At which biaxial strain in the (0001) plane does the band gap of ZnSe (wurtzite) reach 2.02 eV, within 0.01 eV? We answer this with calculations using HSE06@PBE in GPAW. Before these calculations, the structures had been relaxed with PBE, which is a different method. The available settings are -2, -1, 0, +1 and +2 %. Values between them cannot be run.

Starting at 0 %, the calculation gives 2.17 eV.

The value is above the target. With only one run we cannot tell which way to move, so we try -1 %. The result is 2.19 eV.

The direction was wrong, so the next setting is on the other side: +1 %. It gives 2.13 eV.

The result moved toward the target but did not reach it. So we go further, to +2 %, and get 2.02 eV.

This result is within the tolerance, and the search ends after four runs.

The table below lists all runs described above, in the order in which they were made.

| strain (%) | band gap (eV) |
|---|---|
| 0 | 2.17 |
| -1 | 2.19 |
| 1 | 2.13 |
| 2 | 2.02 |